**Biaxial strain in the (0001) plane and the minimum direct gap of WMoS4 (P-6m2)**

Calculations with PBE+D3(BJ) in GPAW show at which biaxial strain in the (0001) plane the minimum direct gap of WMoS4 (P-6m2) comes to 1.269 eV, within 0.030 eV. We can compute results at -2.4, -1.2, 0, +1.2 and +2.4 %, and at no other setting.

The first run, at 0 %, gives 1.531 eV. This is too high. One run does not show which way to go. So a second run is made at -2.4 %. It gives 1.827 eV.

Drawing a straight line through the last two results gives about +2.1 %. The run at +2.4 %, the nearest setting, yields 1.279 eV. The value falls within the tolerance. The search took three runs in all.